Which of 9 crystals that contain rhodium has a maximum instantaneous d-shell moment of 1.10 μB, within 0.03 μB? To answer this, we calculate the maximum instantaneous d-shell moment with PBEsol+DMFT in w2dynamics, one candidate at a time. These calculations start from structures that had been relaxed with r2SCAN, not with the method used for the values themselves. DMFT describes the paramagnet at 600 K.

Earlier calculations already give the maximum lasting d-shell moment of each candidate, as listed in the table below.

```
candidate     structure  max. lasting moment of a d shell (μB)
V3Rh5              Amm2                                    0.5
TaRh6Mo           P-6m2                                    0.1
VRh6Sb           P4/mmm                                    0.2
GaRh          CsCl type                                    0.1
PtRh             P4/nmm                                    0.2
Al3Rh          P6_3/mmc                                    0.0
MnRhSb     half-Heusler                                    3.8
Al3NiRh2          P-3m1                                    0.1
VRh12Sb3          Im-3m                                    0.0
```

The choice is guided by earlier results for crystals that contain rhodium. In these, a larger maximum lasting d-shell moment mostly comes with a larger maximum instantaneous d-shell moment. The search starts with MnRhSb, which gives 3.92 μB. Too high. Al3Rh, with a smaller maximum lasting d-shell moment of 0.0 μB, comes next. It yields 1.11 μB. This matches the target within the tolerance, so this crystal is the one we were looking for.